The volume per atom of SiGeSn2O8 (Cmmm) was calculated with VASP 6.6.1 at the PBEsol level for several values of the strain along [010] under uniaxial stress, until a value of 10.43 Å³ was reached within 0.01 Å³. The available settings are restricted to -0.75, 0, +0.75 and +1.5 %.

The first calculation, performed at −0.75 %, yielded 10.30 Å³. The value obtained so far was too low. Since stretching a crystal usually gives it more volume, the search moved to 0 %, which gave 10.36 Å³.

A linear estimate from the previous two runs suggests +0.88 %. Accordingly, +0.75 % was chosen as the nearest available setting, yielding 10.43 Å³. The deviation from the target of 10.43 Å³ is smaller than the tolerance, and the search was stopped at this point.